We sought to identify which of 13 films with (11-20) faces has an ionisation energy of 6.1 eV, to within 0.1 eV, by calculating the ionisation energy of one candidate at a time with PBE in VASP.

Values of band gap for each candidate, taken from earlier calculations, are listed below.

<table>
<tr><th>candidate</th><th>crystal structure</th><th>film</th><th>band gap (eV)</th></tr>
<tr><td>Ga2SbAs(11-20)</td><td>R3m</td><td>10.6 Å</td><td>0.454</td></tr>
<tr><td>Cd2Hg2SeS3(11-20)</td><td>P3m1</td><td>10.7 Å</td><td>1.246</td></tr>
<tr><td>GaIn2As3(11-20)</td><td>P3m1</td><td>4.3 Å</td><td>1.501</td></tr>
<tr><td>CuAgCl2(11-20)</td><td>P3m1</td><td>5.9 Å</td><td>1.540</td></tr>
<tr><td>InAlN2(11-20)</td><td>R3m</td><td>6.7 Å</td><td>0.933</td></tr>
<tr><td>Al2Ga3P5(11-20)</td><td>R3m</td><td>7.8 Å</td><td>1.348</td></tr>
<tr><td>AlGaPN(11-20)</td><td>R3m</td><td>7.0 Å</td><td>0.695</td></tr>
<tr><td>Ag2BrCl(11-20)</td><td>R-3m</td><td>8.1 Å</td><td>1.151</td></tr>
<tr><td>Zn3Cd2S5(11-20)</td><td>R3m</td><td>7.9 Å</td><td>2.062</td></tr>
<tr><td>ZnCdTeSe(11-20)</td><td>R3m</td><td>8.8 Å</td><td>1.442</td></tr>
<tr><td>Zn5Te3Se2(11-20)</td><td>R3m</td><td>8.5 Å</td><td>1.674</td></tr>
<tr><td>Al2Ga2Sb3As(11-20)</td><td>R3m</td><td>6.5 Å</td><td>0.145</td></tr>
<tr><td>Al3GaAs3P(11-20)</td><td>R3m</td><td>6.0 Å</td><td>0.384</td></tr>
</table>

Among films with (11-20) faces, earlier results show that a larger band gap generally goes with a higher ionisation energy. This trend guided the choice of candidates. The search started with Zn5Te3Se2(11-20), yielding 5.4 eV. Since the value was too low, Zn3Cd2S5(11-20) was calculated next, its band gap of 2.062 eV being larger. The result was 6.1 eV. This crystal thus satisfies the target of 6.1 eV and concludes the search.